Using VASP 6.6.1 and PBEsol, a series of runs was performed on Al2CoAg (P4/mmm) to locate the strain along [001] under uniaxial stress at which its minimum optical phonon frequency equals 88.23 cm⁻¹ within 0.40 cm⁻¹. Only the following settings can be computed: -1, 0, +1 and +2 %.

The search begins at 0 %, where the result is 90.59 cm⁻¹. The value is too high. To establish which way to move, a further run is made at -1 %, with the result 93.78 cm⁻¹.

The last two runs, joined by a straight line, point to approximately +0.7 %. At +1 %, the closest available setting, the value is 87.97 cm⁻¹. The result is within the tolerance, so no further runs are needed. The search required three runs in total.

The following table gives all runs described above, in the order in which they were made.

| strain (%) | min. optical phonon at Γ (cm⁻¹) |
|---|---|
| 0 | 90.59 |
| -1 | 93.78 |
| 1 | 87.97 |